The question here is what biaxial strain in the (10-10) plane brings the mean nearest-neighbour distance of AlGaInP3 (P3m1) to 2.413 Å, within 0.001 Å. Runs with GFN1-xTB in tblite are used to find it. Within this data set, results can only be looked up at -1, 0, +1 and +2 %.

Starting at 0 %, the calculation gives 2.425 Å.

Because stretching a crystal usually moves its atoms apart, a value that is too high tells us which side to search next. The next setting is -1 %, with a result of 2.413 Å. That lies close enough to the target of 2.413 Å, so no further runs are needed.